I want to find which of the 15 crystals of 5 elements reaches a formation energy of -1.6331 eV/atom, within 0.0800 eV/atom. To answer this I calculate one candidate at a time with PBEsol in VASP. From earlier calculations I already have the volume per atom of every candidate. They are listed here.

| candidate | volume per atom (Å³) |
|---|---|
| HfSi2Ge4SnO16 (C2/m) | 9.7 |
| SrTaPbBiO6 (Amm2) | 16.6 |
| Ba4Zr2HfTiO12 (I4/mmm) | 14.0 |
| TaNbSbAs2P (Cm) | 18.4 |
| ScAlGaInN4 (Imma) | 10.4 |
| GaAuHg2Se3S (Cm) | 25.4 |
| ZnAu2GeSe2S2 (Fmm2) | 22.4 |
| NaSrLiGeS4 (I-4) | 21.7 |
| YSc4AlGaN7 (Cm) | 11.1 |
| Lu2AlGaS5O (Cm) | 19.4 |
| Ga2Tl2TeSe2S (Fmm2) | 25.9 |
| In2CdSnAs3P (Cc) | 27.4 |
| Sn2Pb4TeSeS4 (C2) | 26.8 |
| Al3Ga2InAs4P2 (P1) | 22.8 |
| Ga12BiSb2As3P6 (P1) | 22.9 |

My choice follows a trend from earlier results for crystals of 5 elements: a larger volume per atom mostly means a higher formation energy.

For TaNbSbAs2P, the first candidate, I get -0.4831 eV/atom. Above the target, so next comes YSc4AlGaN7, whose volume per atom is smaller at 11.1 Å³. It gives -1.5936 eV/atom. That matches the target of -1.6331 eV/atom, and the search ends after two runs.